# Finding the right pressure for a target lattice parameter a of HfNb3O8 (Immm)

We want to find the pressure at which HfNb3O8 (Immm) has a lattice parameter a of 6.0636 Å, to within 0.0050 Å. The calculations use PBE in VASP 6.6.1. Only the settings 0, 3, 6 and 12 GPa can actually be computed here.

We start at 0 GPa and get 6.1158 Å.

We are too high at the moment. Recall that pressure usually shortens the lattice parameters. Following that, we try 3 GPa next, which gives 6.0892 Å.

A straight line through the last two runs reaches the target at about 5.9 GPa. The nearest available setting is 6 GPa, and it gives 6.0653 Å.

This lands close enough to 6.0636 Å, and we stop.